Candidates: 12 crystals that contain ruthenium. Target net spin moment per atom 0.211 μB ± 0.030 μB. One calculation per candidate, r2SCAN, GPAW. Candidates with their density of states near the Fermi level, as calculated before:

```
candidate              DOS within 0.2 eV of the Fermi level (states/eV per atom)
FeRuBi2O6 (C2/m)                                                            0.29
SrTiRu2O6 (P4/mmm)                                                          0.51
Ba2TiRuO6 (P4/mmm)                                                          0.15
Ru2ReSi (Heusler)                                                           0.82
CoPt2RuSi4 (Pm)                                                             0.18
BaCaRu2O6 (I-42m)                                                           0.27
CuRu2Sn (Heusler)                                                           0.97
FeRuBi2O6 (R3)                                                              0.36
Ba2HfRuO6 (Fm-3m)                                                           0.29
KLaRu2O6 (Imm2)                                                             0.25
FeRu (CsCl type)                                                            1.07
AlCoRu (half-Heusler)                                                       0.70
```

Earlier results for crystals that contain ruthenium show that a higher density of states near the Fermi level mostly goes with a larger net spin moment per atom. This guides the choice of candidates here.

Run 1, FeRuBi2O6 (R3): net spin moment per atom 0.600 μB. Above target, so lower density of states near the Fermi level next: Ba2TiRuO6, density of states near the Fermi level 0.15 states/eV per atom, gives 0.203 μB. That meets the target of 0.211 μB, so this crystal is the one looked for. Stopped after two runs.